With PBE+U in VASP, the volume per atom of 12 crystals that contain oxygen is calculated in turn to find one within 0.5 Å³ of 13.5 Å³. The mean atomic mass of each candidate is already known:

| candidate | structure | mean atomic mass (u) |
|---|---|---|
| Li2GaNi3O6 | C2 | 29.6 |
| Mg3VGaO6 | Cm | 26.3 |
| VCrMoO7 | P-1 | 31.1 |
| SrNi2S3O9 | P2_1 | 29.7 |
| Ca2Mn2CdO7 | Cmcm | 34.5 |
| Cs2VOF5 | Cmcm | 47.5 |
| NiCO3 | R-3c | 23.7 |
| Sr4VCoO8 | Pmmn | 42.0 |
| Ce3ZrO8 | P4/mmm | 53.3 |
| Cs2CrAg3O4 | Ibam | 70.5 |
| Mn3NiAg4O8 | C2/m | 48.9 |
| NaMn2BiO4 | P4/nmm | 50.7 |

For crystals that contain oxygen, earlier results link a higher mean atomic mass to a larger volume per atom in most cases, which guides the choice of candidate.

The search starts with NaMn2BiO4: 16.4 Å³.

This is above the target. A candidate with a lower mean atomic mass should help, and Sr4VCoO8 has one, at 42.0 u. Its result is 13.6 Å³.

Being close enough to 13.5 Å³, this crystal ends the search.